# How to screen crystals that contain indium for a target band gap

This search goes through 12 crystals that contain indium to find one with a band gap of 0.5 eV, within 0.1 eV. The band gap is calculated with PBEsol in Quantum ESPRESSO 7.5, one candidate at a time. Before these calculations, the crystal structures had been relaxed with PBE. The mean atomic mass of each candidate is already known, as listed in the table below.

| candidate | structure | mean atomic mass (u) |
|---|---|---|
| YScInN3 | P-3m1 | 48.5 |
| YScAlInO6 | R3 | 37.2 |
| Sc2GaInN4 | P3m1 | 41.3 |
| AlInO3 | R3m | 38.0 |
| InPt5P | P4/mmm | 160.2 |
| Al2GaInN4 | Pm | 36.8 |
| ScAlInN3 | Cm | 38.1 |
| AlGa2InCu2O8 | Pm | 38.3 |
| GaIn3P4 | P-43m | 67.3 |
| InSn | P4/nmm | 116.8 |
| Ga2InN3 | P3m1 | 49.4 |
| AlGaIn3Sb5 | Cm | 105.0 |

For crystals that contain indium, earlier results show a common pattern: when the mean atomic mass is higher, the band gap is mostly smaller. Let's use that to pick candidates. First on the list is YScAlInO6, which gives a band gap of 3.6 eV. That is too high, so next is a crystal with a higher mean atomic mass: InPt5P, at 160.2 u. It gives 0.0 eV. That falls short, so the next candidate is AlGaIn3Sb5, with a lower mean atomic mass of 105.0 u. Its result is 0.0 eV. This is too low, so a crystal with a lower mean atomic mass is taken next: Ga2InN3, with 49.4 u. It gives 0.3 eV. Because the result is too low, we choose Sc2GaInN4, whose mean atomic mass of 41.3 u is lower. Its result is 1.3 eV. Using a straight line through the two latest results, the estimate is a mean atomic mass of about 47.8 u. Of the candidates left, YScInN3 (48.5 u) is closest, and its result is 0.5 eV. This is the crystal we were looking for, so the search is finished.